# Finding the share of Si replaced by Ge that gives Si2N2O (Cmc2_1) its desired volume per atom

Calculations with PBEsol, performed in the unnamed plane-wave code, are used to locate the share of Si replaced by Ge at which Si2N2O (Cmc2_1) has a volume per atom of 12.3 Å³, within 0.1 Å³. Calculations are available only at the following settings: 0, 25, 50, 75 and 100 %.

The first run, at 0 %, gives 12.0 Å³.

The search began at the very edge of the available settings, and that first result fell short. The next step was therefore 25 %, and it produced 12.4 Å³.

That is close enough to the target of 12.3 Å³, so the search stops after two runs.